The aim is to find which of 11 crystals that contain hafnium has a band gap of 2.572 eV, within 0.200 eV, calculating one candidate at a time with r2SCAN+rVV10 in VASP 6.6.1. From earlier calculations, mean nearest-neighbour distance is already known for each candidate:

```
candidate   structure  mean nearest-neighbour distance (Å)
HfSnO3            R-3                                2.086
KHf2BiO6        Fm-3m                                2.211
HfMoTeSe3        P3m1                                2.639
HfGe3O8          Cmmm                                1.913
Hf3Mo3CN5        P2/m                                2.148
HfTaC2         P4/mmm                                2.264
HfO2           P2_1/c                                2.065
HfTiPb2O6       Fm-3m                                2.140
Zr2HfTiSi4       Pmm2                                2.664
ZrHfO4          I-4m2                                2.059
HfTeSe         P6_3mc                                2.754
```

Guiding the choice is a rule from earlier results for crystals that contain hafnium: as mean nearest-neighbour distance rises, band gap mostly falls.

For the first candidate, HfTaC2, the band gap comes out at 0.000 eV. Since the result is too low, HfGe3O8 is chosen next for its smaller mean nearest-neighbour distance of 1.913 Å, and it gives 2.600 eV. Here the result is within the tolerance around the target 2.572 eV, so this is the crystal sought.